Worked exercise: from a list of 13 crystals that contain aluminium, identify one with a formation energy of −1.19 eV/atom, give or take 0.03 eV/atom. The calculations use PET-OMat-S+D3(BJ) in UPET 0.3.1 and are done one by one.

Earlier calculations have provided the volume per atom for every candidate. These are collected in the following table.

| candidate | structure | volume per atom (Å³) |
|---|---|---|
| Al7Sb3As3P | P1 | 24.849 |
| AlGaInAs3 | Pm | 24.637 |
| Al2Ga2InN5 | Cm | 11.788 |
| Al3GaIn2P6 | Cm | 21.851 |
| AlGaIn2P4 | P-42m | 22.733 |
| Al3Ga2SbAs4 | R3m | 24.063 |
| Al3GaTe2Se2 | P3m1 | 27.338 |
| Sc2Al3B3N8 | Pm | 9.435 |
| AlIn2N3 | R3 | 13.775 |
| AlIn4As5 | I-4m2 | 27.294 |
| Al4Sb2AsP | I-42m | 25.081 |
| Zn2Al2S5 | P-3m1 | 17.097 |
| AlGa7As6P2 | R3 | 20.321 |

Earlier results for crystals that contain aluminium show that those with a larger volume per atom mostly have a higher formation energy. We use this to guide the choice. Starting with Al3Ga2SbAs4, the calculation gives −0.27 eV/atom. Since the value is too high, we choose Al2Ga2InN5, with a smaller volume per atom of 11.788 Å³, and obtain −0.84 eV/atom. That is too high, so we turn to a crystal with a smaller volume per atom: Sc2Al3B3N8, whose volume per atom is 9.435 Å³. It gives −1.19 eV/atom. This crystal is therefore the one we wanted, found after three runs.